The task: among 9 crystals of three elements, find one with a bulk modulus of 50.00 GPa, give or take 10.00 GPa. Each candidate is calculated separately with PET-OMAD-S, using UPET. Here is the mean nearest-neighbour distance of each candidate, taken from earlier calculations.

| candidate | structure | mean nearest-neighbour distance (Å) |
|---|---|---|
| Ti6CN5 | C2/m | 2.0908 |
| Sr6GaAs5 | P6_3/mcm | 2.8283 |
| Nb6CN5 | C2/m | 2.1443 |
| InCuTe2 | I-42d | 2.6248 |
| NbWO4 | I-4m2 | 1.9933 |
| LiNi2P2 | I4/mmm | 2.3188 |
| NiIr3Si8 | Pm-3m | 2.3728 |
| HfHg2Se4 | I-4 | 2.5610 |
| Ba4BiSb | P4/mmm | 3.5586 |

For crystals of three elements, earlier results show the mean nearest-neighbour distance and the bulk modulus mostly moving in opposite directions, so a larger mean nearest-neighbour distance suggests a lower bulk modulus. That guides our choice.

The first candidate is NiIr3Si8. Its bulk modulus comes out as 175.32 GPa. Too high a result points to a larger mean nearest-neighbour distance, and Sr6GaAs5, at 2.8283 Å, is calculated next, yielding 30.08 GPa. From the last two results, a straight line points to a mean nearest-neighbour distance of about 2.7658 Å. Among those left, InCuTe2 is closest with 2.6248 Å. The calculation gives 48.48 GPa. This crystal fits the target, and the search is done.